Searching crystals of space group I4/mmm for a given density

The density is to be 4.98 g/cm³, within 0.30 g/cm³, for one of 10 crystals of space group I4/mmm. Candidates are calculated singly with PBE, using VASP. The candidates are listed below with their mean atomic mass, which is known beforehand.

| candidate | mean atomic mass (u) |
|---|---|
| MgTi2O4 | 26.3 |
| CeCu2Ge2 | 82.5 |
| Ti2Sb | 72.5 |
| Ag2HgO2 | 89.7 |
| Ce2Sb | 134.0 |
| ScMn5Sn2C2 | 58.1 |
| Nb2WMo2 | 112.3 |
| SrMg2Sn2S5 | 53.4 |
| Pr2CuO4 | 58.5 |
| MnFe3Pt4 | 125.3 |

Earlier results for crystals of space group I4/mmm show that those with a higher mean atomic mass mostly have a higher density. This guides the choice. Candidate 1 is Nb2WMo2, with a density of 11.19 g/cm³. The result is too high, so a crystal with a lower mean atomic mass comes next: SrMg2Sn2S5, with a mean atomic mass of 53.4 u. It gives 3.82 g/cm³. Linearly, the target corresponds to a mean atomic mass of about 62.7 u. Among the remaining crystals, Pr2CuO4, with 58.5 u, is nearest. It gives 7.23 g/cm³. The value is too high. Moving to a lower mean atomic mass, ScMn5Sn2C2 (58.1 u) gives 6.90 g/cm³. After four runs, the search ends without a match. The results and the guiding rule place the wanted mean atomic mass between 53.4 u and 58.1 u, but no remaining candidate lies within these bounds. Closest was SrMg2Sn2S5, with 3.82 g/cm³.